For ZrHf3O8 (I-42m), the question was which strain along [001] under uniaxial stress would bring the density to 9.43 g/cm³, within 0.01 g/cm³. Runs with PET-MAD-S 1.6 in UPET were made to settle it. Calculations were limited to the settings -3, -2, -1 and 0 %.

The first run, at 0 %, gave 9.36 g/cm³.

At this stage the value was too low. It is known that stretching a crystal usually lowers its density. The search therefore continued with -2 %, and the result was 9.51 g/cm³.

Treating the last two results as lying on a straight line gave an estimate of about -0.9 %, so the next run was made at -1 %, yielding 9.43 g/cm³.

The value was within the tolerance of the target, which ended the search.

The following table summarises the runs in the order in which they were done.

```
strain (%)  density (g/cm³)
0                      9.36
-2                     9.51
-1                     9.43
```